For Mg2TeS (P3m1), the biaxial strain in the (11-20) plane that gives a maximum zone-centre phonon frequency without LO shift of 339.2 cm⁻¹, within 1.0 cm⁻¹, is sought with PBEsol calculations in GPAW 26.7.0. Only the settings -2, -1, 0, +1 and +2 % are available for runs.

Starting at 0 % gives 344.1 cm⁻¹.
Too high so far. With a single run the direction is unknown, so -1 % is tried next: 348.8 cm⁻¹.
A straight line through the last two runs reaches the target at about +1.0 %. The nearest available setting, +1 %, gives 338.6 cm⁻¹.
This is within tolerance of the target, 339.2 cm⁻¹, and the search ends after three runs.